Matching a target density within crystals of space group Pmm2 that contain arsenic

This section identifies a crystal among 8 crystals of space group Pmm2 that contain arsenic whose density equals 4.3 g/cm³ within 0.2 g/cm³. Each candidate is calculated in turn with r2SCAN in VASP.

We list the known mean atomic mass of the candidates below.

\begin{tabular}{lr}
\hline
candidate & mean atomic mass (u) \\
\hline
VCd2SbAs4 & 87 \\
TaCd2SbAs4 & 103 \\
NbCd2SbAs4 & 92 \\
CoPtAsP & 90 \\
GaIn3As2P2 & 78 \\
Al5GaSb5As & 74 \\
TaWAs2 & 129 \\
Al3Ga3Sb4As2 & 77 \\
\hline
\end{tabular}

The choice follows a trend from earlier results: among crystals of space group Pmm2 that contain arsenic, a higher mean atomic mass mostly comes with a higher density.

The search begins with CoPtAsP, which yields 10.2 g/cm³. A lower mean atomic mass should lower the result, so we calculate Al5GaSb5As, with 74 u, and find 4.4 g/cm³. This makes it the crystal sought, and the search stops here.